**Adjusting biaxial strain in the (100) plane to reach a target mean nearest-neighbour distance in CsKIBr (P4mm)**

Target for this search: a mean nearest-neighbour distance of 3.434 Å for CsKIBr (P4mm), within 0.002 Å, set by choosing the biaxial strain in the (100) plane. The runs are done with PET-OMAD-S in UPET 0.3.1. The available settings are -2, -1, 0, +1 and +2 %, and runs at settings in between are not possible.

A first run at 0 % comes out at 3.430 Å. The result lies below the target. To find out which way to move, a second run is made at -1 %, giving 3.435 Å.

This lies within the tolerance, so the search ends here. An interpolation between the runs gives about -0.80 % for exactly 3.434 Å.